Here is the search for an onset of strong absorption of 5.89 eV, within 0.10 eV, among 9 crystals that contain silicon. Each candidate was calculated in turn with HSE06 in VASP 6.6.1.

From calculations done before, the band gap of each candidate is as follows:

```
candidate    structure  band gap (eV)
Zn4SiGeO8          I-4          4.252
SiPb6O8          F-43m          3.199
SiC2N4           Pn-3m          5.586
CdCu2SiTe4         I-4          1.404
FeSi             P2_13          1.476
SiGe6O8          F-43m          3.450
Si5SnN8             Pm          4.646
CuSiPS             R3m          1.039
ZnCuAgSiSe4        I-4          1.468
```

Earlier results for crystals that contain silicon show that those with a larger band gap mostly have a higher onset of strong absorption as well, so I used that to guide the choice.

CuSiPS came first and gave 2.97 eV.

That is too low, so the next candidate needed a larger band gap: Si5SnN8, with 4.646 eV. It gave 5.90 eV.

Since this is within the tolerance, this crystal is the answer, found after two runs.